## Finding the strain along [0001] under uniaxial stress that gives Ti2GeC (P6_3/mmc) a chosen mean nearest-neighbour distance

At what strain along [0001] under uniaxial stress does the mean nearest-neighbour distance of Ti2GeC (P6_3/mmc) come to 2.269 Å, give or take 0.001 Å? This search answers the question with PBEsol calculations run in GPAW 26.7.0. Runs are available at 0, +1, +2 and +3 % and at no other settings.

The search opens with a run at 0 %, which gives 2.260 Å. The value obtained so far is too low. Since stretching a crystal usually moves its atoms apart, the next run uses +1 %, which gives 2.264 Å. At +2 %, the available setting closest to the linear estimate of +2.3 % from the last two runs, the result is 2.269 Å. That is within the tolerance, and the search stops here, after three runs in total.